A target elastic constant C44 among crystals of space group P-3m1 that contain silver

We want a crystal with an elastic constant C44 of 34.3 GPa, to within 0.9 GPa, from a list of 9 crystals of space group P-3m1 that contain silver. The calculations, with PBEsol in VASP, go one candidate at a time.

The starting point is the formation energy of each candidate, which earlier calculations have already supplied:

| candidate | formation energy (eV/atom) |
|---|---|
| Rb2AgI3 | -1.1433 |
| CdAg2S2 | -0.1875 |
| CaAg2S2 | -0.9005 |
| AgAuSn2 | -0.1301 |
| NiCu2Ag | 0.1294 |
| CdAg2Au | -0.0364 |
| In2CuAg | 0.0333 |
| SrAg2S2 | -0.9145 |
| Na2AgI3 | -1.0299 |

For crystals of space group P-3m1 that contain silver, earlier results suggest a useful rule: where the formation energy is higher, the elastic constant C44 is mostly higher too. This helps decide which candidate to try. The calculation for CdAg2Au, the first candidate, gives 27.3 GPa. To bring the value up toward the target, we take NiCu2Ag, with a higher formation energy of 0.1294 eV/atom. Its result is 42.3 GPa. A straight line through the last two results puts the target at a formation energy of about 0.0410 eV/atom. Of the candidates left, In2CuAg comes nearest (0.0333 eV/atom), and it gives 33.7 GPa. This result is within the tolerance, and so this crystal is the answer to the search.